**Determination of the pressure at which InSn (Cmme) attains a target volume per atom**

It was to be determined at which pressure the volume per atom of InSn (Cmme) comes to 27.41 Å³ within 0.07 Å³. Calculations were performed with the unnamed code at the PBE level. Only the settings 0, 0.5, 1 and 1.5 GPa can be used for the runs.

The first run, at 0 GPa, gave 27.95 Å³. A value that is too high has been obtained up to this point. Since pressure lowers the volume per atom, the setting 0.5 GPa is selected next, and the result is 27.60 Å³. Drawing a straight line through the last two points yields about 0.77 GPa for the target. The next run was therefore performed at 1 GPa, giving 27.27 Å³. Between 0.5 GPa and 1 GPa, which are neighbours among the available settings, the target of 27.41 Å³ is passed, but neither of their results falls within the tolerance. The result closest to the target is that of 1 GPa, with 27.27 Å³. By a straight line between the two results, the target would be reached at about 0.79 GPa.